We are given 10 crystals of space group I-4 and wish to find one whose band gap lies within 0.10 eV of 2.97 eV. The band gap is computed for a single candidate at a time, with PBE in GPAW 26.7.0. The table lists the candidates together with their mean atomic masses, which are already known.

| candidate | mean atomic mass (u) |
|---|---|
| GaInCdSe4 | 88 |
| GaCuBTe4 | 93 |
| ZnIn2Te4 | 115 |
| LiGe2BiP4 | 61 |
| Al2CdS4 | 42 |
| CrAgMoBiO8 | 49 |
| KGe2BiP4 | 65 |
| TaNbAl2O8 | 38 |
| MgCu2GeTe4 | 92 |
| NaGe2BiP4 | 63 |

We are guided by earlier results for crystals of space group I-4: within this group, a higher mean atomic mass mostly goes with a smaller band gap. The search opens with Al2CdS4, which gives 2.70 eV. The result is below the target. The next candidate should have a lower mean atomic mass, and TaNbAl2O8, at 38 u, gives 2.99 eV. So this is the crystal we were seeking, and no further candidates need be examined.